In this example we ask which of 12 crystals that contain zirconium has a band gap of 4.73 eV, within 0.20 eV. The band gap is calculated for one candidate at a time, using r2SCAN+D3(BJ) in the unnamed code. The table below lists the mean nearest-neighbour distance of each candidate, as known from earlier calculations.

```
candidate            mean nearest-neighbour distance (Å)
LaZr2CuO6 (P4/mmm)                                  2.20
Zr3Si (P4_2/n)                                      2.75
ZrHf2TiO8 (I-4)                                     1.97
ZrHfSe6 (P-1)                                       2.53
ZrHfSiGeO8 (I-4)                                    1.78
ZrO2 (P4_2/mnm)                                     2.10
ZrSeS (P6_3mc)                                      2.60
Zr3CN2 (P-3m1)                                      2.29
Zr3HfO8 (P-42m)                                     2.07
ZrMo2O8 (P-3m1)                                     1.78
NaYZr2O6 (Amm2)                                     2.08
Zr3Hf4TiS16 (P-3m1)                                 2.52
```

Among crystals that contain zirconium, a larger mean nearest-neighbour distance has mostly gone together with a smaller band gap in earlier results. This helps us decide which candidate to try next.

1. We begin with Zr3CN2. Its band gap comes out as 0.00 eV.
2. Since the value is too low, the next candidate should have a smaller mean nearest-neighbour distance. We take ZrHfSiGeO8 (1.78 Å) and find 4.93 eV.

Its value matches the target of 4.73 eV within the tolerance, so this crystal is the one we sought.